Target: a band gap of 3.138 eV for Li2TaNbO6 (Fm-3m), within 0.008 eV. The pressure is varied, and each run is calculated with mBJ in VASP. All structures had been relaxed with r2SCAN before these calculations. Only the settings 0, 2.5, 5, 7.5 and 10 GPa are accessible to the calculations.

The run at 7.5 GPa comes first and gives 3.152 eV.

This lies above the target. To find the direction, a second run is made at 2.5 GPa, which gives 3.073 eV.

Between 2.5 GPa and 7.5 GPa the target is crossed, so 5 GPa comes next and yields 3.113 eV.

With the target of 3.138 eV falling between the results for the neighbouring settings 5 GPa and 7.5 GPa, and neither within tolerance, the search ends without a match. The best available setting is 7.5 GPa, giving 3.152 eV. The target would be reached at about 6.6 GPa on a straight line between the two.